## Screening crystals that contain magnesium for a specified formation energy

The aim is to identify, among 12 crystals that contain magnesium, a crystal whose formation energy is -0.90 eV/atom to within 0.07 eV/atom. Candidates are calculated one after another with r2SCAN using VASP. For reference, the mean nearest-neighbour distances of the candidates, taken from earlier calculations, are as follows.

| candidate | mean nearest-neighbour distance (Å) |
|---|---|
| MgGe2SnN4 (Cm) | 1.91 |
| LaMgNO (P4/mmm) | 2.34 |
| LuYMg6 (P4/mmm) | 3.25 |
| Mg3Sb2As4 (P-43m) | 2.73 |
| MgHgTeSe (R3m) | 2.69 |
| Mg2SiSnAs4 (I-4) | 2.46 |
| MgIn2O4 (spinel) | 2.07 |
| MgGeAs2 (R-3m) | 2.68 |
| MgZnS2 (R3m) | 2.36 |
| Mg6CdTe4Se3 (R3m) | 2.67 |
| Mg2GeSnO4 (Cm) | 2.03 |
| Mg2ZnTeSe2 (P-3m1) | 2.76 |

The choice of candidate is guided by earlier results for crystals that contain magnesium: where the mean nearest-neighbour distance is larger, the formation energy is mostly higher as well.

Calculated first, Mg6CdTe4Se3 has a formation energy of -1.13 eV/atom. Since the result is below target, Mg2ZnTeSe2 is chosen for its larger mean nearest-neighbour distance of 2.76 Å. It gives -0.94 eV/atom. The search therefore ends with this crystal, having required two runs in total.